Finding the strain along [001] under uniaxial stress that gives GaInTeSe (P2/m) a wanted transverse strain

Question: what strain along [001] under uniaxial stress gives GaInTeSe (P2/m) a transverse strain of 0.3 %, within 0.1 %? Runs at several settings with PBE in VASP answer it. The available settings are -1.6, -0.8, +0.8 and +1.6 %. Runs at other values are not possible.

The first run, at +1.6 %, gives -0.4 %. Current value: too low. Because a crystal that is stretched in one direction usually shrinks across it, the search moves toward +0.8 %. Result: -0.2 %. The value came closer but is still short of the target, so we continue to -0.8 % and get 0.2 %. With this, the target 0.3 % is met within the tolerance. The search is complete.

The runs made so far are gathered in the following table, in order.

```json
[
  {"strain (%)": 1.6, "transverse strain (%)": -0.4},
  {"strain (%)": 0.8, "transverse strain (%)": -0.2},
  {"strain (%)": -0.8, "transverse strain (%)": 0.2}
]
```